The pressure is adjusted until the minimum direct gap of KTlS2 (R-3m) lies within 0.04 eV of 0.91 eV. Each run uses PBEsol as implemented in the unnamed plane-wave code. The calculations are available only at the following settings: -2, -1, 0, 0.9, 2.1, 4.5, 9, 15, 22.5 and 30 GPa.

The initial setting is 22.5 GPa. It gives 1.90 eV. The result lies above the target. To find the direction, a second run follows at 4.5 GPa, giving 1.36 eV. A straight line through the last two runs reaches the target at about -10.50 GPa. The nearest available setting is -2 GPa, which gives 0.83 eV. A linear estimate puts the target at roughly -1.02 GPa. The nearest setting, -1 GPa, gives 0.93 eV. This result lies within the tolerance, so the search ends here.